**Finding a target elastic constant C44 among crystals of four elements**

The search covers 9 crystals of four elements. Target: an elastic constant C44 of 62 GPa, within 2 GPa. Each run is one PET-OMat-S calculation in UPET for one candidate.

From earlier calculations, the volume per atom of each candidate is known:

```
candidate	volume per atom (Å³)
LaZnAuBi2 (P3m1)	30.7
NbAl2Co8Ag (P3m1)	12.4
Ni3Pt3Si2Ge (P-6)	13.2
Ba2MnWO6 (Fm-3m)	14.5
GaIn2AsN2 (P3m1)	18.3
Cu3Ag2BrCl4 (R3m)	22.8
MnInNiPd (F-43m)	15.3
TiNbAl2Ni4 (R-3m)	13.1
Mn6Ga2CN (P4/mmm)	10.9
```

Earlier results for crystals of four elements show that a larger volume per atom mostly goes with a lower elastic constant C44. This guides the choice.

The first candidate is LaZnAuBi2. Its elastic constant C44 comes out at 15 GPa.

Below the target. Next candidate: GaIn2AsN2, with a smaller volume per atom of 18.3 Å³. Result: 32 GPa.

Too low. We move to a smaller volume per atom and pick NbAl2Co8Ag, whose volume per atom is 12.4 Å³. This gives 47 GPa.

This is too low. So the next crystal should have a smaller volume per atom. We take Mn6Ga2CN, with volume per atom 10.9 Å³. It gives 62 GPa.

That matches the target. The search stops here.